# On the share of Ni replaced by Ag required for a given entropy at 298 K of MgNiSb (half-Heusler)

I searched for the share of Ni replaced by Ag that gives MgNiSb (half-Heusler) an entropy at 298 K of 37.53 J/(K·mol of atoms), accepting a deviation of 0.50 J/(K·mol of atoms). All runs used PET-OMAD-S with UPET 0.3.1. The available settings are limited to 0, 25, 50, 75 and 100 %, so the answer has to be taken from among these.

At 25 %, the calculation gives 33.18 J/(K·mol of atoms). This falls short of the target. To find out which direction raises it, a second run at 50 % was made, giving 34.65 J/(K·mol of atoms).

Drawing a straight line through the two most recent points puts the target near 99 %, so the next run is at 100 %, the closest setting available, and it yields 40.55 J/(K·mol of atoms). Linearly, the target would be reached at about 74 %. The nearest setting available is 75 %, and it yields 37.52 J/(K·mol of atoms). The result is within the tolerance, which ends the search after four runs.

The full set of runs, in the order in which they were carried out, is given below.

```
share replaced (%)  entropy at 298 K (J/(K·mol of atoms))
25                                                  33.18
50                                                  34.65
100                                                 40.55
75                                                  37.52
```